The task is to find, among 17 crystals of space group P-43m, a crystal with a bulk modulus of 82.5 GPa, within 7.0 GPa. The bulk modulus is computed for one candidate after another, using PBEsol in VASP.

Before starting, we collect the mean nearest-neighbour distance of each candidate. These results come from earlier calculations and appear in the table below.

| candidate | mean nearest-neighbour distance (Å) |
|---|---|
| Rb4ZrSe4 | 2.944 |
| ScAl3N4 | 1.934 |
| HfTi3Ni4Sn4 | 2.552 |
| Li4Mg3ZnAs4 | 2.619 |
| InB3N4 | 1.705 |
| NaSrIn3P4 | 2.646 |
| Li4Al4SiGe3 | 2.563 |
| Ga4As3N | 2.199 |
| Li4Mg4As3P | 2.626 |
| CdHg3Te4 | 2.818 |
| Li4Zn4PN3 | 2.180 |
| Mg4AgPd3Sb4 | 2.724 |
| Al3BP4 | 2.161 |
| Mg4Cu4Sn3Sb | 2.662 |
| In4SbP3 | 2.597 |
| Hg3PbSe4 | 2.707 |
| HfTa3C4 | 2.086 |

For crystals of space group P-43m, earlier results link the mean nearest-neighbour distance to the bulk modulus. A larger mean nearest-neighbour distance mostly comes with a lower bulk modulus. The search follows this trend.

1. Step 1: calculate Li4Mg3ZnAs4. The result is 51.3 GPa.
2. The last result lies below the target. We pick Li4Al4SiGe3, since its mean nearest-neighbour distance of 2.563 Å is smaller. Its result is 61.8 GPa.
3. This is too low. So we choose a crystal with a smaller mean nearest-neighbour distance: Ga4As3N, with 2.199 Å. It gives 84.1 GPa.

This lies within the tolerance. The search therefore stops at this crystal.